# Finding the strain along [001] under uniaxial stress that gives Mg2Pb (antifluorite) a chosen uniaxial stress

The strain along [001] under uniaxial stress is varied until the uniaxial stress of Mg2Pb (antifluorite), calculated with PBE in GPAW, lies within 0.100 GPa of -1.320 GPa. Calculations are available only at -3, -1.5, +1.5 and +3 %.

At +3 %, the first run gives 1.323 GPa. -1.5 % comes next and gives -0.673 GPa. It was chosen because the value so far is too high and more stretching needs more tensile stress. By a straight line through the last two points the target lies at about -3.0 %. The run at -3 %, nearest to it, gives -1.350 GPa. The search therefore ends, since the result is within the tolerance.